Here we search among 16 films that contain lead for an ionisation energy of 6.056 eV. A result within 0.100 eV counts as a match. We calculate the candidates one after another with PBEsol in GPAW.

For each candidate, the band gap is already known from earlier calculations. The table that follows lists them.

| candidate | crystal structure | film | band gap (eV) |
|---|---|---|---|
| SnPb3Te2Se2(100) | C2/m | 14.4 Å | 0.3 |
| CdPbSe2(11-20) | R-3m | 8.3 Å | 1.0 |
| CsPbI3(010) | Pnma | 4.8 Å | 3.1 |
| Pb4Se3S(110) | P4/mmm | 6.0 Å | 1.2 |
| PbSO3(001) | Pnma | 13.5 Å | 3.4 |
| Si3PbC4(11-20) | P3m1 | 6.5 Å | 0.4 |
| Sn2PbO3(010) | P2_1/m | 3.9 Å | 1.6 |
| Pb5Te2Se3(110) | C2/m | 8.3 Å | 0.9 |
| GePbSeS(100) | Pmn2_1 | 6.1 Å | 0.4 |
| Sn3PbO8(100) | Cmmm | 10.2 Å | 0.6 |
| PbSe(001) | rock salt | 12.4 Å | 0.8 |
| PbClF(100) | P4/nmm | 10.2 Å | 3.4 |
| Pb6SeS5(10-10) | P-3m1 | 3.6 Å | 0.8 |
| Cd2PbS3(100) | Imm2 | 6.3 Å | 1.5 |
| PbCO3(010) | – | 8 Å, O at the surface | 3.5 |
| BaPbS2(11-20) | R-3m | 4.3 Å | 2.5 |

Among films that contain lead, a larger band gap mostly goes together with a higher ionisation energy, as earlier results show. This gives us a useful hint for choosing the next candidate.

1. We start with Cd2PbS3(100), whose ionisation energy comes out as 5.148 eV.
2. Too low. So the next pick has a larger band gap. BaPbS2(11-20), with 2.5 eV, gives 4.251 eV.
3. Here the rule of thumb fails: BaPbS2(11-20) takes us away from the target. The band gap is a useful guide, but not the only thing that counts. We go on to the next step. Since the value is too low, a crystal with a larger band gap is chosen next. This is PbCO3(010), with 3.5 eV, and it gives 6.858 eV.
4. The last two results define a straight line, and that line meets the target at a band gap of about 3.2 eV. Of the remaining candidates, CsPbI3(010), with 3.1 eV, is the best match. It gives 6.012 eV.

This matches the target of 6.056 eV, so this crystal is the one we were looking for. The search took four runs.